The task is to find the biaxial strain in the (001) plane at which AlF3 (ReO3 type) has a density of 2.94 g/cm³, to within 0.01 g/cm³. The calculations use PBEsol in GPAW 26.7.0. Only the settings -3, -2, -1 and 0 % are available for runs.

The search begins at 0 %, with a result of 2.92 g/cm³. So far the result is too low. We know that stretching a crystal usually lowers its density. This points to -1 % as the next setting, which gives 2.98 g/cm³. Both neighbouring settings, -1 % and 0 %, miss the tolerance, although the target of 2.94 g/cm³ lies between their results. The search therefore reports 0 % as the closest, with 2.92 g/cm³. Interpolating linearly between the two results gives an estimate of about -0.3 %.